**Search for a target Debye temperature among crystals of two elements**

For 10 crystals of two elements, the question is which one reaches a Debye temperature of 288.29 K within 20.00 K. One candidate after another is calculated with PBE, using the unnamed plane-wave code. The mean atomic mass is already known for every candidate and is listed below.

```
candidate   structure  mean atomic mass (u)
LuIn3      Cu3Au type                 129.9
Y2O3             Ia-3                  45.2
MnSi2          I4/mcm                  37.0
CO2          P4_12_12                  14.7
YAl3       Cu3Au type                  42.5
Li7Pb2           Cmmm                  51.4
CoAu3      Cu3Au type                 162.5
SiO2         P4_12_12                  20.0
SnO2         I4_1/amd                  50.2
SrHg        CsCl type                 144.1
```

Previous results show a trend within crystals of two elements: a higher mean atomic mass mostly goes with a lower Debye temperature. The search uses this to choose. First in line is MnSi2. Its calculated Debye temperature is 687.72 K. The value is above the target. Moving to a higher mean atomic mass, the search turns to LuIn3 (129.9 u), which gives 187.47 K. This is too low, so a crystal with a lower mean atomic mass comes next: Li7Pb2, whose mean atomic mass is 51.4 u. It gives 259.27 K. Since the result falls short of the target, the next candidate is Y2O3, with a lower mean atomic mass of 45.2 u. Its result is 478.26 K. A higher mean atomic mass is needed after this high result, and SnO2, at 50.2 u, is calculated next, giving 398.69 K. The search ended without a match. Based on the results gathered and the rule that guided the search, the wanted crystal was expected to have a mean atomic mass between 50.2 u and 51.4 u, yet none of the untried candidates fell within that range. The closest result was that of Li7Pb2, at 259.27 K.